Search for a given elastic constant C33 among crystals of space group R3m

The aim is to identify, among 11 crystals of space group R3m, a crystal whose elastic constant C33 is 140 GPa within 10 GPa. Calculations with PET-OMAD-S in UPET are performed on one candidate at a time.

For each candidate the volume per atom is known from prior calculations, as set out below.

```
candidate    volume per atom (Å³)
Ga7SbAs6                   23.499
Ta2V2SiC3                  11.230
CsGeCl3                    29.806
Mg3Cd4Se5S2                26.263
GaHgSbTe                   31.338
Ga3In2As4P                 24.368
Mg2Cd2HgTe5                33.945
TiVMoC2                    10.895
Al2GaInBAs5                21.990
In2SbP                     29.761
Mg4Te2SeS                  28.563
```

Earlier results for crystals of space group R3m show that those with a larger volume per atom mostly have a lower elastic constant C33, and this tendency guides the choice of candidates.

Starting with Mg4Te2SeS, the calculated elastic constant C33 amounts to 71 GPa.

This result is too low, so a crystal with a smaller volume per atom is taken next: Ga3In2As4P, whose volume per atom is 24.368 Å³. It gives 122 GPa.

A linear estimate from the last two results puts the target near a volume per atom of 22.887 Å³. Of the candidates still available, Ga7SbAs6, at 23.499 Å³, is closest, and its calculation yields 124 GPa.

As the result is too low, Al2GaInBAs5 is chosen next, its volume per atom of 21.990 Å³ being smaller. It produces 154 GPa.

Taken together with the guiding rule, the results place the volume per atom of the desired crystal between 21.990 Å³ and 23.499 Å³, in keeping with the target of 140 GPa. No candidate yet to be examined has a volume per atom in this range, and the search therefore concluded without a result. Of the crystals computed, Al2GaInBAs5 came closest, with 154 GPa.